## Matching a target volume per atom within crystals that contain chlorine

Using MACE-MPA-0 in MACE, I calculate the volume per atom of one candidate at a time, looking among 9 crystals that contain chlorine for a value of 16.645 Å³ within 0.700 Å³.

Below, I list the known mean atomic mass of every candidate.

| candidate | mean atomic mass (u) |
|---|---|
| GaAgAsCl (I2_12_12_1) | 72 |
| LaCeCl6 (P-6) | 61 |
| InCuAsCl (R3m) | 72 |
| Li3ClO (Pm-3m) | 14 |
| Hg2AsCl (R3m) | 128 |
| CsPbCl3 (cubic perovskite) | 89 |
| CdHgPCl (Pmm2) | 95 |
| LiClO3 (P2_1/m) | 18 |
| Ca2ZnCl2O2 (I4/mmm) | 35 |

Guide for the choice: in earlier results for crystals that contain chlorine, crystals with a higher mean atomic mass have mostly had a larger volume per atom.

Starting with InCuAsCl, I obtain 25.936 Å³. The result is above the target. Next is Ca2ZnCl2O2, whose mean atomic mass is lower at 35 u. It gives 16.687 Å³. This is the crystal I was looking for, so the search ends here.